### Tuning the density of Na2Ag2BrCl3 (Pmm2) by biaxial strain in the (001) plane

Na2Ag2BrCl3 (Pmm2), density. Want 3.860 g/cm³, within 0.005 g/cm³. Will scan biaxial strain in the (001) plane. PBE calculations in VASP 6.6.1. The available settings are 0, +0.8, +1.6 and +2.4 %. Nothing in between can be run.

First calculation at 0 % gives 3.956 g/cm³. Value too high at this point. Stretching a crystal usually lowers its density, so we try +1.6 % next. The run gives 3.892 g/cm³.

From a straight line through the last two results: about +2.40 %. Nearest setting, +2.4 %, gives 3.858 g/cm³. This meets the target of 3.860 g/cm³. Done after three runs.